## Finding the biaxial strain in the (010) plane that gives Mo2TeS3 (Imm2) a chosen density

This section searches for the biaxial strain in the (010) plane that brings the density of Mo2TeS3 (Imm2) to 5.789 g/cm³, to within 0.009 g/cm³, using MACE-MPA-0+D3(BJ) calculations in MACE 0.3.16. Only the settings 0, +0.75, +1.5 and +2.25 % are available for runs.

The search starts at +0.75 %, with a result of 5.846 g/cm³. It is known that stretching a crystal usually lowers its density. As the value obtained so far is too high, the search moves to +1.5 %, and the result there is 5.785 g/cm³. This is close enough to the target to fall within the tolerance, and the search finishes with two runs.